At which pressure does the volume per atom of CaCN2 (R-3m) equal 13.8 Å³, within 0.1 Å³? The question is answered by r2SCAN calculations in VASP. Results may be obtained at 0, 2, 4, 6 and 8 GPa, but not at intermediate or other settings.

Starting at 0 GPa, the calculation gives 14.6 Å³.

At this stage the result was too high. It is known that pressure lowers the volume per atom. Accordingly, the search moved to 4 GPa, where the calculated value was 13.8 Å³. This satisfies the tolerance. In total the search comprised two runs.